Candidates are drawn from 12 crystals of space group P4mm that contain oxygen, and for each in turn the band gap is calculated with PBEsol in SIESTA. The aim is a value of 1.75 eV, within 0.09 eV. The calculations start from structures relaxed beforehand with PBE.

For all candidates the mean atomic mass is available in advance:

| candidate | mean atomic mass (u) |
|---|---|
| NaNb2BiO6 | 51.4 |
| KNbO3 | 36.0 |
| RbKNb2O6 | 40.6 |
| NaSn2BiO6 | 56.5 |
| RbNbO3 | 45.3 |
| KTaAlBiO6 | 55.2 |
| HfPbO3 | 86.7 |
| HfTiPb2O6 | 73.7 |
| NbVMo2O10 | 35.4 |
| BaCaTiNbO6 | 41.4 |
| NaZr2BiO6 | 51.0 |
| LiTaAlBiO6 | 52.0 |

Within crystals of space group P4mm that contain oxygen, earlier work shows that a larger band gap is mostly found together with a higher mean atomic mass, and candidates are chosen accordingly. The first candidate is RbNbO3, with a band gap of 1.44 eV. The value lies below the target, so NaNb2BiO6, whose mean atomic mass of 51.4 u is higher, is calculated next, giving 0.00 eV. NaNb2BiO6 does not follow the expected tendency: its result moves away from the target, so factors other than the mean atomic mass play a part. With the result below the target, HfPbO3 follows, having a mean atomic mass of 86.7 u, which is higher. Its result is 2.17 eV. The result exceeds the target. The next candidate is therefore HfTiPb2O6, whose mean atomic mass is lower at 73.7 u, and it yields 1.70 eV. With the target of 1.75 eV met within the tolerance, the search ends here, after four runs, with this crystal.